### Finding the biaxial strain in the (001) plane that gives CrO (P4_2/mmc) a target in-plane stress

We determine the biaxial strain in the (001) plane at which the in-plane stress of CrO (P4_2/mmc) reaches −1.35 GPa within 0.30 GPa, using SCAN calculations in VASP. Runs are available at -1.6, -0.8, +0.8 and +1.6 % and at no intermediate values.

We start at +0.8 % and obtain 1.44 GPa. At this stage the result is too high. It is known that more stretching needs more tensile stress. The search therefore moves to −1.6 %, which yields −3.14 GPa. The linear estimate from the last two runs is about −0.66 %. At −0.8 %, nearest to it, the result is −1.54 GPa. Agreement with the target of −1.35 GPa is within the tolerance, which concludes the search after three runs.